### Finding the share of As replaced by P at which GaInAs2 (Amm2) reaches a target lattice parameter a

I looked for the share of As replaced by P that brings the lattice parameter a of GaInAs2 (Amm2) to 4.01 Å, within 0.01 Å, using PET-OMAD-S+D3(BJ) in UPET 0.3.1 and trying one setting after another. The settings open to us are 0, 12.5, 62.5, 87.5 and 100 %, and no other values can be run.

The first run, at 0 %, gave 4.10 Å. With the first run at the very end of the range and its value too high, there was just one direction left to go. 12.5 % came next and gave 4.08 Å.

A linear estimate from the last two runs gives roughly 56 %, and since 62.5 % is the nearest available setting, I ran that and obtained 4.01 Å. Since this lies within the tolerance, the search was complete after three runs.